# Density of BN (wurtzite) as a function of strain along [0001] under uniaxial stress

Calculations with PBEsol in VASP were used to find the strain along [0001] under uniaxial stress that brings the density of BN (wurtzite) to 3.438 g/cm³ within 0.005 g/cm³. The computed settings are restricted to 0, +1, +2 and +3 %.

The search starts at +1 %, with a result of 3.470 g/cm³. The value obtained so far is too high, and stretching a crystal usually lowers its density. The search therefore moved to +2 %, where the result is 3.439 g/cm³. The deviation from the target of 3.438 g/cm³ is within the tolerance, and the search ends after two runs.